**The density of TaRu3 (Cu3Au type) as the strain along [110] under uniaxial stress is varied**

We want to know the strain along [110] under uniaxial stress for which the density of TaRu3 (Cu3Au type) comes to 14.34 g/cm³ within 0.01 g/cm³. Calculations with LDA, carried out in GPAW 26.7.0, will tell us. The calculations in this exercise can only be run at the following settings: 0, +0.5, +1 and +1.5 %.

The first calculation, at 0 %, yields 14.37 g/cm³. Since the value is too high and stretching a crystal usually lowers its density, there is no need to test settings on the other side. The next run, at +1 %, produces 14.31 g/cm³. Fitting a straight line through the last two runs, we expect the target at about +0.50 %, so the next run is at +0.5 %, the nearest possible setting. It gives 14.34 g/cm³. This meets the target of 14.34 g/cm³ within the tolerance, and the search is complete.